Looking through crystals that contain vanadium for a given density

The question is which of 9 crystals that contain vanadium has a density of 5.241 g/cm³, within 0.200 g/cm³. I calculated the density for one candidate at a time, with PBEsol in VASP. For all candidates, the mean atomic mass is known beforehand:

```
candidate  structure  mean atomic mass (u)
VCo4Ge        Pmc2_1                    60
LaLuV2O8       I-4m2                    45
Na3VO4         I-42m                    23
HfV4C3      P6_3/mmc                    52
TiTa2VC4        P2/m                    64
V3CN2           Amm2                    32
Ba2VBiN4        P4mm                    74
VB2           P6/mmm                    24
VSbTe2Se2       P2/m                    98
```

For crystals that contain vanadium, earlier results link the two properties. Those with a higher mean atomic mass mostly have a higher density. I picked candidates on that basis.

The search began with VCo4Ge. That gives 9.138 g/cm³. The value is too high. Next came Na3VO4, with a lower mean atomic mass of 23 u. That gives 2.571 g/cm³. Joining the last two results with a straight line, the target falls at a mean atomic mass of about 38 u. Of the remaining crystals, V3CN2 is closest, at 32 u. It gives 5.781 g/cm³. A straight line through the last two results puts the target at a mean atomic mass of about 30 u. VB2 comes nearest among those left, at 24 u. It gives 5.232 g/cm³. So this is the crystal that meets 5.241 g/cm³.